Choice of the strain along [010] under uniaxial stress for a wanted transverse strain in ZrHfO4 (Pc)

The transverse strain of ZrHfO4 (Pc) is to be brought to 0.60 %, within 0.06 %. The required strain along [010] under uniaxial stress is found by runs with MACE-MPA-0, done in MACE. Only the settings -2, -1, +1 and +2 % are available for runs.

The starting point is −1 %. There, 0.27 % is found. −2 % is chosen next. The reason is that the current value is too low and a crystal that is stretched in one direction usually shrinks across it. The run at −2 % gives 0.56 %. The tolerance is met, so no further runs are needed.